**Pressure as a means of setting the volume per atom of MgSnO2 (P4mm)**

We determine the pressure at which the volume per atom of MgSnO2 (P4mm) reaches 17.305 Å³ to within 0.100 Å³, using PBE+D3 calculations performed with SIESTA. In the present work, only the settings 0, 2, 4 and 6 GPa were accessible to calculation.

A first calculation is made at 4 GPa, giving 15.558 Å³. The current value is too low. As pressure lowers the volume per atom, the appropriate next setting is 2 GPa, for which the calculation returned 16.333 Å³.

A straight line through the last two runs reaches the target at approximately -0.5 GPa. The nearest available setting, 0 GPa, gives 17.349 Å³. This meets the target: at 0 GPa, the value is 17.349 Å³, after three runs in total.